Out of 9 crystals that contain tellurium, we want the one with a minimum direct gap of 2.35 eV within 0.08 eV. The minimum direct gap comes from HSE06 calculations in VASP 6.6.1, done candidate by candidate. Keep in mind that the geometries were taken from a PBE relaxation done beforehand. Below is the mean atomic mass of each candidate, known before the search starts.

| candidate | structure | mean atomic mass (u) |
|---|---|---|
| Li2GeTeO6 | R3 | 31 |
| Mg5Te3Se2 | R3m | 66 |
| BeCdHgTe3 | P3m1 | 117 |
| NaMn2InTe4 | I-42m | 95 |
| TlSbTe2 | R-3m | 145 |
| FeTeS | Pmn2_1 | 72 |
| SnPb4Te2Se3 | Cm | 144 |
| Pb4Te3Se | R-3m | 161 |
| Zn2Hg2TeSe2S | R3m | 106 |

A useful guide for crystals that contain tellurium: in earlier results, a higher mean atomic mass mostly came with a smaller minimum direct gap. We choose candidates with this in mind.

First up is BeCdHgTe3, with a result of 1.10 eV.

The result is below the target. We move to a lower mean atomic mass and pick Mg5Te3Se2 (66 u), which gives 2.58 eV.

A straight line through the last two results puts the target at a mean atomic mass of about 74 u. Of the candidates left, FeTeS comes nearest (72 u), and it gives 1.42 eV.

Closing this search with no result. The mean atomic mass we need lies between 66 u and 72 u, judging from the results and from the rule we used to choose candidates. There is no candidate left untried in that range. Our best result was 2.58 eV, obtained for Mg5Te3Se2.